At which number of layers does MoS2 (P6_3/mmc) reach an ionisation energy of 5.523 eV, within 0.020 eV? We answer that by running r2SCAN calculations in VASP. The structures themselves were relaxed beforehand with rev-vdW-DF2. We can only run it at 1, 2, 3 and 4 layers, so those are the settings to pick from.

First try: 3 layers, which gives 5.568 eV.

That's too high, and from one run we can't tell which way to go, so we try 2 layers. It gives 5.686 eV.

That moved us away from the target. Next is 4 layers, on the other side, giving 5.513 eV.

This result meets the target within the tolerance, and with three runs made, we're finished.